Searching films that contain sulfur for a wanted ionisation energy

The goal is an ionisation energy of 5.072 eV, within 0.090 eV. There are 10 films that contain sulfur to choose from, and each is calculated with LDA in the unnamed plane-wave code only when needed. Known from earlier calculations, the mean nearest-neighbour distance of each candidate is given in the following table.

\begin{tabular}{lrrr}
\hline
candidate & crystal structure & film & mean nearest-neighbour distance (Å) \\
\hline
MgCdS2(11-20) & P3m1 & 8.1 Å & 2.3939 \\
Y4Te4SeS(100) & Imm2 & 6.7 Å & 2.7747 \\
Zn5Be15Se2S18(11-20) & – & 9 Å, Se at the surface & 2.0685 \\
In2S3(11-20) & R-3 & 12.9 Å & 2.4770 \\
Zr2SN2(11-20) & P6\_3/mmc & 5.4 Å & 2.1442 \\
MgSnTeS(11-20) & R3m & 18.3 Å & 2.6557 \\
SiS2(110) & I-42d & 9.5 Å & 2.0741 \\
Mg2CdHg2Te3S2(010) & Cm & 8.7 Å & 2.5558 \\
Cd2HgSeS2(010) & Cm & 8.3 Å & 2.4665 \\
Zn5Be15Te2S18(11-20) & – & 9 Å, Te at the surface & 2.0756 \\
\hline
\end{tabular}

The choice is guided by earlier results for films that contain sulfur, where a lower ionisation energy is mostly found together with a larger mean nearest-neighbour distance.

The first candidate is MgSnTeS(11-20), with an ionisation energy of 4.423 eV.

Too low. A smaller mean nearest-neighbour distance is needed, so In2S3(11-20) (2.4770 Å) is next, giving 6.722 eV.

Drawing a straight line through the last two results gives a mean nearest-neighbour distance of about 2.6053 Å. The closest remaining candidate is Mg2CdHg2Te3S2(010), at 2.5558 Å, which gives 5.776 eV.

Here the search comes to an end without finding a suitable crystal. Based on the results and on the rule used to choose candidates, a mean nearest-neighbour distance between 2.5558 Å and 2.6557 Å would be needed, but none of the untried candidates has one. For reference, the closest result was for MgSnTeS(11-20), at 4.423 eV.